Finding a match for a given longitudinal speed of sound in crystals of space group Amm2

Task: find which of 12 crystals of space group Amm2 has a longitudinal speed of sound of 4.5 km/s, within 0.1 km/s. The longitudinal speed of sound is calculated for one candidate at a time, with PET-OMat-S in UPET.

From earlier calculations, the mean nearest-neighbour distance of every candidate is known. It is listed below.

```
candidate     mean nearest-neighbour distance (Å)
Mn3Ni3Ge2                                    2.50
Mg6SnAs                                      2.92
Y4Mg2Ni2CuAg                                 2.79
VWSi2Ge2                                     2.62
NiCu5Sn2                                     2.61
Al5CoNi3Ru                                   2.50
YIrC2                                        1.89
Al4SbAsP2                                    2.45
Gd2SiGe                                      2.81
Y2Re4SiGeC2                                  2.22
GaIn3BiAs3                                   2.68
TiNb2CN2                                     2.22
```

Earlier results on crystals of space group Amm2 are used here. In that group, the longitudinal speed of sound is mostly lower where the mean nearest-neighbour distance is larger.

NiCu5Sn2 is calculated first and gives 4.3 km/s. Below target. Next candidate: Mn3Ni3Ge2, whose mean nearest-neighbour distance is smaller at 2.50 Å. Result: 4.5 km/s. This is the crystal that was looked for. The search ends after two runs.